Which of the crystals of space group P-3m1 that contain nitrogen has the wanted Young's modulus

Using Quantum ESPRESSO with PBE, we calculate the Young's modulus of 9 crystals of space group P-3m1 that contain nitrogen one at a time, until one reaches 326.63 GPa within 9.00 GPa. The table below summarizes the formation energy of each candidate, taken from earlier calculations.

| candidate | formation energy (eV/atom) |
|---|---|
| YGa2N3 | −0.4601 |
| HfTi2N3 | −1.7134 |
| ScIn2N3 | −0.4219 |
| Zr2HfN3 | −1.7497 |
| Ti3CN2 | −1.4911 |
| Sc2InN3 | −1.1554 |
| SrZn2N2 | −0.2661 |
| Sc2AlN3 | −1.6193 |
| Sc2GaN3 | −1.2560 |

The choice is guided by what earlier results show for crystals of space group P-3m1 that contain nitrogen. Within this group, a higher formation energy mostly comes with a lower Young's modulus.

The calculation for Ti3CN2 comes first and gives 462.45 GPa. This is too high, so we turn to a crystal with a higher formation energy: ScIn2N3, whose formation energy is −0.4219 eV/atom. It gives 251.76 GPa. That lies below the target, so we look for a lower formation energy. The choice is Sc2GaN3, whose formation energy is −1.2560 eV/atom, and the result is 266.41 GPa. At this point the search has found no crystal that fits. The wanted formation energy should lie between −1.4911 eV/atom and −1.2560 eV/atom, as the results and the guiding rule indicate, and no candidate left to try lies in that range. Across three runs, the closest value was 266.41 GPa, for Sc2GaN3.